Question: at which biaxial strain in the (0001) plane does the band gap of Ga3InSe3S (P3m1) reach 0.907 eV, within 0.040 eV? Calculations with PBE+D3(BJ) in the unnamed plane-wave code answer it. Runs are possible only at the following settings: -2, -1, 0, +1 and +2 %.

First run: 0 %, giving 0.728 eV.

Too low. With one run the direction is unknown, so a second run is made at -2 %. It gives 1.149 eV.

The last two runs give a linear estimate of about -0.9 %. At -1 %, the nearest available setting, the result is 0.934 eV.

This matches the target of 0.907 eV within the tolerance, so the search ends after three runs.